Here we ask which of 12 crystals of space group P1 that contain phosphorus comes within 0.03 Å of a mean nearest-neighbour distance of 2.55 Å. Calculations with PET-OMAD-S in UPET 0.3.1 are run for one candidate after another. The table below lists the mean atomic mass of each candidate, which is already known.

| candidate | mean atomic mass (u) |
|---|---|
| Ga4In2SbAs3P2 | 76.4 |
| Ga5InAs2P4 | 61.4 |
| AlIn4SbAs3P | 86.4 |
| Si5Ge7P16 | 40.9 |
| Cd2SiGeAsP3 | 61.7 |
| AlIn3AsP3 | 67.4 |
| LiZnPTe3Se | 80.7 |
| AlIn4SbAsP3 | 77.6 |
| B3P2C6N | 15.0 |
| B3PC6N2 | 13.6 |
| AlIn5AsP5 | 69.2 |
| Al5GaIn6As2P10 | 56.4 |

Earlier results show that, for crystals of space group P1 that contain phosphorus, the mean nearest-neighbour distance is mostly larger where the mean atomic mass is higher. This is the rule we use to pick candidates. Our first calculation is for LiZnPTe3Se, with a result of 2.42 Å. The result is below the target. We therefore move to a higher mean atomic mass and try AlIn4SbAs3P (86.4 u), which gives 2.53 Å. This is the crystal that meets the target, found after two runs.